## Finding the thickness of a film with (11-20) faces that gives TaNbN2 (P-6m2) a chosen work function

For TaNbN2 (P-6m2), which thickness of a film with (11-20) faces gives a work function of 4.374 eV, within 0.005 eV? We answer this with calculations in VASP, using r2SCAN. Before these calculations, the structures were relaxed with LDA. The choice of settings is limited to 4.4, 5.8, 7.3 and 8.8 Å, and no further values can be calculated.

Starting at 8.8 Å, we obtain 4.385 eV.

With the first setting already at the limit of the range and its result too high, every remaining candidate lies on one side. Next in line is 7.3 Å, with a result of 4.372 eV.

This is within the tolerance of the target, and the search is complete.